## Setting the mean nearest-neighbour distance of Al2CuRh (Heusler) by varying the shear strain between [001] and [110]

At which shear strain between [001] and [110] does the mean nearest-neighbour distance of Al2CuRh (Heusler) reach 2.585 Å, within 0.002 Å? Calculations with PBE in VASP 6.6.1 answer this. Runs can only be done at 0, +1.12, +2.25 and +3.38 %. Nothing in between is available.

The first run, at 0 %, gives 2.600 Å. With the first run at an extreme setting giving too high a value, there was only one way to go, and +1.12 % was run next, giving 2.585 Å. This lies within the tolerance, and the search ends.